For Zn2SeS (P3m1), the question is which biaxial strain in the (0001) plane yields a strain normal to the plane of -2.0 % within 0.2 %. Calculations with Stillinger-Weber, carried out in LAMMPS 22 Jul 2025, provide the answer. It should be kept in mind that the calculations were restricted to -2.4, -1.2, +1.2 and +2.4 %.

The first run, at -2.4 %, gives 2.2 %. The current value is too high, and the physics offers a clear guide here: a crystal that is stretched in a plane usually gets thinner across it. Following this, the search turns to +1.2 %, where the value is -1.0 %. Fitting a straight line to the last two results gives an estimate of about +2.3 %. The nearest available choice is +2.4 %, where the calculation returns -2.0 %. The value falls within the tolerance, and the search stops here, having used three runs.